**Target density for Ga3InP4 (Cm) and the share of Ga replaced by Al that gets there**

Aim: find the share of Ga replaced by Al at which Ga3InP4 (Cm) has a density of 2.962 g/cm³, within 0.060 g/cm³. The runs use PBE in ABINIT 10.8.3. We can run at 0, 33.3, 66.7 and 100 % and at no other settings.

First run at 33.3 %: 3.783 g/cm³. That is too high, and one run does not show which way to go, so a second run is made at 0 %. It gives 4.175 g/cm³. Wrong direction. Going to the other side, at 66.7 %, gives 3.390 g/cm³. The last step went the right way but not far enough, so the next run is at 100 %, further on. It gives 2.996 g/cm³. Inside the tolerance, so no further runs are needed. Four runs in all.